# Picking a crystal by cohesive energy among crystals that contain phosphorus

The goal is to find, among 13 crystals that contain phosphorus, a crystal whose cohesive energy is 4.60 eV/atom to within 0.10 eV/atom. The cohesive energy was computed with RPA@HF in VASP 6.6.1, candidate by candidate. The atomic positions and cells were relaxed with r2SCAN first, and the calculations here were run on those structures.

The table lists the mean atomic mass of each candidate, which was known beforehand:

| candidate | structure | mean atomic mass (u) |
|---|---|---|
| Na3P | ReO3 type | 25 |
| Al3InP4 | Amm2 | 40 |
| Ag3P | R-3m | 89 |
| In2AsP | P-4m2 | 84 |
| BP | zinc blende | 21 |
| B2AsP | Cm | 32 |
| B6SbP5 | P31m | 28 |
| B3Sb2P | Cmc2_1 | 51 |
| GaP | wurtzite | 50 |
| AlInBP3 | Cm | 41 |
| AlInAsP | P3m1 | 62 |
| CuPN2 | I-42d | 31 |
| B4AsP3 | Cm | 26 |

Looking at earlier results for crystals that contain phosphorus, those with a higher mean atomic mass tend to have a lower cohesive energy. I used that to pick candidates.

The first calculation is for AlInBP3. It gives 3.75 eV/atom. Since the result is below the target, I picked a crystal with a lower mean atomic mass, BP with 21 u, and got 4.93 eV/atom. That's above the target. Next is B6SbP5, whose mean atomic mass is higher at 28 u, and it gives 4.66 eV/atom. It's within the tolerance, so this is the one. Total: three runs.